# A search for Young's modulus among crystals of space group Pm that contain antimony

Target: a Young's modulus of 97 GPa, within 1 GPa. Candidates: 9 crystals of space group Pm that contain antimony. Method: PET-OMat-S in UPET, one calculation per candidate.

Each candidate's volume per atom is available from earlier work, summarised here:

| candidate | volume per atom (Å³) |
|---|---|
| Al3Ga4InSbAs7 | 25.2 |
| AlGa3SbAsP2 | 23.6 |
| Ga3In3SbAsP4 | 25.5 |
| Ni3Sn2BiSb | 19.1 |
| In3BSb4 | 31.2 |
| Al2Ga4Sb3P3 | 25.3 |
| AlBSbAs | 21.3 |
| Al2GaInSb2As2 | 28.3 |
| Al5Ga3In2Sb10 | 31.4 |

Among crystals of space group Pm that contain antimony, a larger volume per atom has mostly gone with a lower Young's modulus in earlier results. That is used here to pick candidates. The first candidate is Ga3In3SbAsP4, with a Young's modulus of 82 GPa. That is too low, so a crystal with a smaller volume per atom is next: AlBSbAs, whose volume per atom is 21.3 Å³. It gives 86 GPa. Below target. Next is Ni3Sn2BiSb, chosen for its smaller volume per atom (19.1 Å³), and it gives 97 GPa. That is a match, which ends the search after three runs.